### The band gap of crystals of space group I-4: locating a match

We search among 16 crystals of space group I-4 for one with a band gap of 3.378 eV within 0.200 eV, computing one candidate after the other with r2SCAN in VASP 6.6.1. We start from the volume per atom of the candidates, which earlier calculations provide and the following table shows.

| candidate | volume per atom (Å³) |
|---|---|
| ZnAgAuGeTe4 | 30.2 |
| AlInCuAuTe4 | 30.2 |
| Hg2GeSe4 | 27.2 |
| InAsS4 | 26.3 |
| Ga4SiGeSe2 | 23.4 |
| ZnAgPO4 | 13.5 |
| MgBeGe2P4 | 19.7 |
| ZnGa2Se4 | 24.2 |
| MgIn2SnAs4 | 28.0 |
| GaInAg2Te4 | 32.3 |
| KLaZrHfO6 | 13.7 |
| NaLaW2O8 | 13.8 |
| ZrHfNbAlO8 | 10.5 |
| BaCaZrHfO6 | 13.8 |
| ZnCuAgSiSe4 | 22.6 |
| BeCdGe2As4 | 22.5 |

Earlier results for crystals of space group I-4 show that those with a larger volume per atom mostly have a smaller band gap. We use this to guide the choice.

The search begins with InAsS4 and obtains 2.273 eV.

Too low, so we turn to a smaller volume per atom and pick BeCdGe2As4 (22.5 Å³). The result is 0.628 eV.

BeCdGe2As4 goes against the rule of thumb and moves away from the target. The volume per atom alone does not decide, and we go on. Since the value is too low, we choose ZrHfNbAlO8, with a smaller volume per atom of 10.5 Å³, and obtain 3.382 eV.

That matches the target 3.378 eV within the tolerance, and the search stops at this crystal after three runs.